This section determines the pressure at which the mean nearest-neighbour distance of KIn2AgSe4 (I-4) reaches 2.627 Å, within 0.004 Å. The answer is obtained from PBE calculations in the unnamed plane-wave code. The available runs are restricted to the settings 0, 2, 4 and 8 GPa.

At 0 GPa, the first run yields 2.708 Å. As the current value is too high and pressure usually brings the atoms closer together, the search moves to 4 GPa. The result there is 2.663 Å.

The last two results, joined by a straight line, reach the target at roughly 7.2 GPa. At 8 GPa, the nearest available setting, the result is 2.629 Å. This lies within the tolerance, and the search is complete after three runs.